## Determination of the biaxial strain in the (100) plane at which CoSbO4 (I-4m2) attains a target strain normal to the plane

The question addressed was at which biaxial strain in the (100) plane the strain normal to the plane of CoSbO4 (I-4m2) attains 0.713 %, within 0.100 %. It was answered by SevenNet-l3i5 calculations performed with SevenNet 0.13.0. Calculations can be performed only at the following settings: -1.6, -0.8, +0.8 and +1.6 %.

The starting point was -1.6 %, for which 1.370 % was found. A value that is too high has been obtained up to this point. Since a crystal that is stretched in a plane usually gets thinner across it, the setting -0.8 % is selected next, and the result is 0.662 %. The tolerance is met, and the search is concluded with two runs in total.